Using Quantum ESPRESSO and rev-vdW-DF2, we search for the biaxial strain in the (001) plane at which AlBN2 (Pm) reaches a band gap of 1.4 eV within 0.1 eV. Calculations are available only at the following settings: -1.2, 0, +1.2 and +2.4 %.

The first run, at 0 %, gives 1.6 eV. Because the result is too high and one run gives no direction, we add a run at +2.4 %, which yields 1.8 eV. The value moved away from the target. Going to the other side, to -1.2 %, yields 1.4 eV. We have reached the target of 1.4 eV within the tolerance, so we stop.